The aim is to identify, among 8 crystals of space group P3m1, one whose effective hole mass equals 0.49 mₑ within 0.01 mₑ. Each candidate is calculated separately in ABINIT using LDA. The structural parameters on which these values rest were obtained in an earlier relaxation with PBEsol.

Previous calculations give the following values of the band gap for the candidates.

```
candidate	band gap (eV)
MgZnSe2	1.45
YAl2InN4	1.38
ZrSi5C6	0.69
HfSi5C6	1.08
Al4SbAs3	0.47
Al3AsP2	1.24
MgZnSeS	1.51
ScAl2InN4	1.62
```

Among crystals of space group P3m1, earlier results indicate that a larger band gap mostly goes with a larger effective hole mass. The choice of candidates follows this trend.

1. Calculated first, MgZnSe2 gives an effective hole mass of 0.32 mₑ.
2. Too low. The search turns to ScAl2InN4, whose band gap of 1.62 eV is larger, and finds 0.59 mₑ.
3. A linear estimate from the two most recent results places the target near a band gap of 1.56 eV. The closest remaining candidate is MgZnSeS (1.51 eV), which yields 0.49 mₑ.

With this result inside the tolerance, the crystal sought has been found after three runs.